Biaxial strain in the (001) plane as a handle on the band gap of TiSi2O6 (C2)

The question here is which biaxial strain in the (001) plane brings the band gap of TiSi2O6 (C2) to 4.36 eV, with a tolerance of 0.01 eV. The runs were done with PBEsol in VASP 6.6.1. Runs are possible only at the following settings: -2.4, -1.6, -0.8 and 0 %.

Our first run is at 0 %. It yields 4.27 eV. An extreme setting was used first, and the result was too low. The remaining candidates all lie on one side of it. Next is -0.8 %, with a result of 4.30 eV. A straight line through the last two runs reaches the target at about -2.40 %. The nearest available setting is -2.4 %, which gives 4.36 eV. That is close enough to the target of 4.36 eV, and the search stops.